## Al2GaInP4 (Pm): finding the strain along [010] under uniaxial stress that gives a target uniaxial stress

This study searches for the strain along [010] under uniaxial stress that brings the uniaxial stress of Al2GaInP4 (Pm) to 1.95 GPa, to within 0.20 GPa, using r2SCAN calculations in VASP 6.6.1. Runs can be performed at -1.5, -0.75, +0.75 and +1.5 %, and at no settings in between.

At -1.5 %, the first calculation gives a value of -1.99 GPa. At this point the result is too low. It is known that more stretching needs more tensile stress. This points the search toward -0.75 %, where the value is -0.98 GPa. From the last two runs, a linear estimate puts the target at about +1.43 %. The closest setting available is +1.5 %, and there the result is 1.86 GPa. This meets the target of 1.95 GPa within the tolerance, so the search stops after three runs.